The biaxial strain in the (100) plane at which ZrHfCl8 (P-1) reaches a target band gap

The task: find the biaxial strain in the (100) plane at which ZrHfCl8 (P-1) has a band gap of 3.56 eV, to within 0.01 eV. We compute with PBE+D3(BJ) in VASP 6.6.1. The set of possible settings consists of -3.6, -2.4, -1.2 and 0 % and nothing in between.

The first run, at 0 %, gives 3.60 eV. The run at the extreme setting returns a value above the target. This leaves settings on one side only, and the next candidate there is −2.4 %. It yields 3.50 eV. A linear estimate puts the target at about −1.0 %. The closest available setting is −1.2 %, which yields 3.56 eV. That is close enough to the target 3.56 eV, and the search ends. It takes three runs in total.

Here are all the runs from the steps above, listed in the order in which they run.

\begin{tabular}{lr}
\hline
strain (\%) & band gap (eV) \\
\hline
0 & 3.60 \\
-2.4 & 3.50 \\
-1.2 & 3.56 \\
\hline
\end{tabular}